### Crystals that contain arsenic screened by mean nearest-neighbour distance

Out of 13 crystals that contain arsenic, one with a mean nearest-neighbour distance of 1.8217 Å is sought, within 0.0400 Å. Each candidate is calculated in turn with PET-OMat-S+D3(BJ) in UPET.

The mean atomic mass is already known for every candidate:

| candidate | mean atomic mass (u) |
|---|---|
| AlAsO4 (P3_121) | 28 |
| Al3Ga2InAs6 (Pm) | 65 |
| Ca4Cd4As3PCl4 (P-6m2) | 63 |
| Sb3AsTe4Se2 (R3m) | 111 |
| Ga2In6SbAs7 (Amm2) | 92 |
| GaIn4AsP4 (Cm) | 73 |
| Ga2InAs3 (P6_3mc) | 80 |
| Ga4InAs5 (Imm2) | 77 |
| K5Sr2As3 (I4/mmm) | 60 |
| AsOF (Cc) | 37 |
| Al4Sb2AsP (P-42m) | 57 |
| As2Te2Se (C2/m) | 97 |
| Ga2AsP (P-4m2) | 61 |

For crystals that contain arsenic, earlier results show that the mean nearest-neighbour distance is mostly larger where the mean atomic mass is higher. This helps in choosing which candidate to try.

Sb3AsTe4Se2 is calculated first. The result is 2.9080 Å. That is too high, so the next candidate has a lower mean atomic mass: Al4Sb2AsP, with 57 u. It gives 2.4788 Å. The value lies above the target, so the next candidate needs a lower mean atomic mass. AlAsO4, with 28 u, gives 1.7133 Å. A linear estimate through the last two points gives a mean atomic mass of about 32 u. The nearest candidate still untried is AsOF, at 37 u, and it gives 1.8114 Å. The result meets the target value 1.8217 Å. This crystal is the one sought, found after four runs.